## Screening crystals that contain yttrium by effective electron mass

The search looks among 11 crystals that contain yttrium for one with an effective electron mass of 0.365 mₑ ± 0.020 mₑ. Candidates are calculated one by one with PBEsol in VASP. Earlier calculations give the minimum direct gap of each candidate, listed below.

```
candidate,structure,minimum direct gap (eV)
YScAl4N6,Cm,2.69
LuYO3,R3c,4.53
LaYTe3,P3m1,0.96
YInN2,Pm,1.10
YSc2Al2N5,R-3m,1.32
YAlO3,Imma,4.34
LaLu3Y2O9,Cm,3.80
Y3In2N5,R-3m,0.99
YScIn2N4,R3m,1.35
Y2HfSiO7,Cm,4.74
YSc2GaN4,Cmmm,0.40
```

For crystals that contain yttrium, earlier results indicate that the effective electron mass is mostly larger where the minimum direct gap is larger. The choice of candidates follows this trend. The search begins with YAlO3, which gives 0.785 mₑ. Too high. Next is YScIn2N4, whose minimum direct gap is smaller at 1.35 eV. Result: 0.377 mₑ. This crystal fits the requirement within the tolerance, which completes the search after two runs.